**Adjusting biaxial strain in the (001) plane to reach a target band gap for Ge3SnSe4 (Pm)**

We sought the biaxial strain in the (001) plane at which the band gap of Ge3SnSe4 (Pm) reaches 0.59 eV, within 0.02 eV, using LDA calculations in SIESTA. Prior to these calculations, the geometries were optimised with rev-vdW-DF2. Runs are available at -0.75, 0, +0.75 and +1.5 % and at no other settings.

At +1.5 %, the calculated value is 0.75 eV. Since the first run was made at an extreme setting and the value obtained was too high, the remaining settings all lie on one side. Of these, 0 % is the next, and it gives 0.59 eV. As this falls within the tolerance, the search stops, having taken two runs in total.